Which of 12 films with (010) faces that contain selenium has an electron affinity of 4.0 eV, within 0.1 eV? We calculate the electron affinity for one candidate at a time with PBEsol in the unnamed code. For each candidate the band gap is already known from previous calculations, as shown below.

<table>
<tr><th>candidate</th><th>crystal structure</th><th>film</th><th>band gap (eV)</th></tr>
<tr><td>Ag2SnTe2Se(010)</td><td>Cmc2_1</td><td>6.7 Å</td><td>0.74</td></tr>
<tr><td>SrAgBiSe3(010)</td><td>P2_1/m</td><td>4.2 Å</td><td>1.51</td></tr>
<tr><td>Ga10Hg5Se6S4(010)</td><td>–</td><td>9 Å, S at the surface</td><td>0.92</td></tr>
<tr><td>Mg2Cd3Te3Se2(010)</td><td>Cm</td><td>4.5 Å</td><td>2.33</td></tr>
<tr><td>Ge3SnTe2Se2(010)</td><td>Cm</td><td>6.2 Å</td><td>0.51</td></tr>
<tr><td>Lu2Se3(010)</td><td>Immm</td><td>8.3 Å</td><td>1.35</td></tr>
<tr><td>La2SeNF(010)</td><td>C2/m</td><td>8.1 Å</td><td>1.81</td></tr>
<tr><td>InCdAgSe3(010)</td><td>Cm</td><td>4.3 Å</td><td>1.37</td></tr>
<tr><td>ZnCdHg4Se6(010)</td><td>Cm</td><td>19.2 Å</td><td>0.26</td></tr>
<tr><td>AgSbSe(010)</td><td>Pnma</td><td>4.3 Å</td><td>0.42</td></tr>
<tr><td>Zn2SeS(010)</td><td>Cm</td><td>9.7 Å</td><td>2.07</td></tr>
<tr><td>SnPb4Se5(010)</td><td>R-3m</td><td>8.6 Å</td><td>0.79</td></tr>
</table>

Earlier results for films with (010) faces that contain selenium suggest a rule. Those with a larger band gap mostly show a smaller electron affinity, and this steers the choice.

We start with SrAgBiSe3(010) and obtain an electron affinity of 3.6 eV.

We need a higher value and therefore a smaller band gap. The next candidate, Lu2Se3(010) (1.35 eV), yields 4.0 eV.

This crystal meets the target of 4.0 eV, and the search stops here.